The task is to find the biaxial strain in the (110) plane that brings the mean nearest-neighbour distance of GeSn (I-4m2) to 2.884 Å, within 0.001 Å. Each run is a calculation with PBE in GPAW 26.7.0. Runs are possible at -1, -0.5, 0, +0.5 and +1 %, and at no other setting.

The search starts at 0 %, which gives 2.878 Å. So far the result is too low. It is known that stretching a crystal usually moves its atoms apart. The search therefore moves to +1 %. The value there is 2.884 Å. The result is close enough to 2.884 Å. The search is complete after two runs.